The question is which pressure brings the lattice parameter a of BiSbN2Cl2 (Cmmm) to 7.1712 Å, within 0.0080 Å. Calculations with PBE in VASP 6.6.1 answer it. The available settings are 0, 1.5, 3 and 4.5 GPa. No others can be run.

The first run, at 0 GPa, gives 7.2864 Å. So far the result is too high. Since pressure usually shortens the lattice parameters, the next setting is 1.5 GPa. It gave 7.2342 Å.

The linear estimate from the last two runs is about 3.3 GPa. The closest setting on offer is 3 GPa. The result is 7.1908 Å. The last step helped but fell short. At 4.5 GPa, further along, the result is 7.1529 Å. No available setting hits 7.1712 Å within the tolerance. The target lies between the results for 3 GPa and 4.5 GPa. The closest is 4.5 GPa, with 7.1529 Å. Interpolating linearly between 3 GPa and 4.5 GPa gives about 3.8 GPa.